Which of 11 crystals of space group Pmmn has a density of 8.013 g/cm³, within 0.200 g/cm³? The density is calculated with MACE-MPA-0 in MACE 0.3.16, one candidate at a time. The mean atomic mass of each candidate is already known:

<table>
<tr><th>candidate</th><th>mean atomic mass (u)</th></tr>
<tr><td>Pd4SiPb</td><td>110.16</td></tr>
<tr><td>PtIr</td><td>193.65</td></tr>
<tr><td>MgTi2O5</td><td>25.00</td></tr>
<tr><td>Pd3Sn</td><td>109.49</td></tr>
<tr><td>InAu2Sb</td><td>157.63</td></tr>
<tr><td>TiAgPd2</td><td>92.14</td></tr>
<tr><td>Al2RuN3</td><td>32.84</td></tr>
<tr><td>YAlN2</td><td>35.98</td></tr>
<tr><td>Ni3Sn</td><td>73.70</td></tr>
<tr><td>HfTiN2</td><td>63.59</td></tr>
<tr><td>VCu3</td><td>60.40</td></tr>
</table>

Among crystals of space group Pmmn, a higher mean atomic mass has mostly gone with a higher density in earlier results, and the search uses this as a guide.

1. Starting with Pd3Sn, the result is 11.041 g/cm³.
2. Since the value lies above the target, Ni3Sn is chosen next for its lower mean atomic mass of 73.70 u. It yields 9.463 g/cm³.
3. A straight line through the two latest results gives about 40.81 u for the mean atomic mass. The nearest candidate left, YAlN2 at 35.98 u, gives 5.075 g/cm³.
4. Drawing a straight line through the last two results gives a mean atomic mass of about 61.24 u. VCu3, with 60.40 u, lies nearest and yields 7.960 g/cm³.

At 7.960 g/cm³, VCu3 reaches the target of 8.013 g/cm³, after four runs.